The target is an energy above the bulk of 0.287 J/m², within 0.010 J/m². The candidates are 11 sheets that contain cadmium. They are calculated one after the other with PET-MAD-S 1.6+D3(BJ) in UPET. Earlier calculations give the mean nearest-neighbour distance for each candidate. The values are listed below.

| candidate | form | mean nearest-neighbour distance (Å) |
|---|---|---|
| CdCl2 | 5 layers | 2.6390 |
| TiCdCl6 | 2 layers | 2.3817 |
| CdHgPCl | 2 layers | 2.5333 |
| CdPb3O4 | 2 layers | 2.2836 |
| CdI2 | 4 layers | 2.9929 |
| CdBr2 | single layer | 2.7836 |
| CaCdI4 | 4 layers | 3.0318 |
| CdBiClO2 | 2 layers | 2.2177 |
| Cd2SbPS6 | single layer | 2.2916 |
| AlInCdS4 | single layer | 2.3673 |
| CdMoTeO6 | single layer | 1.8627 |

For sheets that contain cadmium, mean nearest-neighbour distance and energy above the bulk mostly move in opposite directions in earlier results. A larger mean nearest-neighbour distance thus points to a lower energy above the bulk. This rule is limited to sheets that contain cadmium. First comes CdI2. The calculated energy above the bulk is 0.234 J/m². Since the result is too low, the next choice is CdCl2, with a smaller mean nearest-neighbour distance of 2.6390 Å. The calculation gives 0.236 J/m². The value falls short. A smaller mean nearest-neighbour distance should help, so CdHgPCl (2.5333 Å) is next. It gives 0.294 J/m². This is within the tolerance. The search is complete.